## The strain along [001] under uniaxial stress that gives NiRuSi2 (P2_1) a chosen transverse strain

For NiRuSi2 (P2_1), the aim is to locate the strain along [001] under uniaxial stress at which the transverse strain equals 0.29 % within 0.05 %. The runs below were done with MACE-MPA-0+D3(BJ) in MACE 0.3.16. For this question the available runs cover -1.6, -0.8, +0.8 and +1.6 % only.

The opening run is made at +0.8 % and comes out at −0.26 %. So far the result is too low. It is known that a crystal that is stretched in one direction usually shrinks across it, so −1.6 % is the natural next step, and it gives 0.53 %. A linear estimate from the last two results puts the target near −0.87 %, so the next run is at −0.8 %, the closest setting available, and gives 0.26 %. The result lies within the allowed deviation from the target, so the search ends after three runs.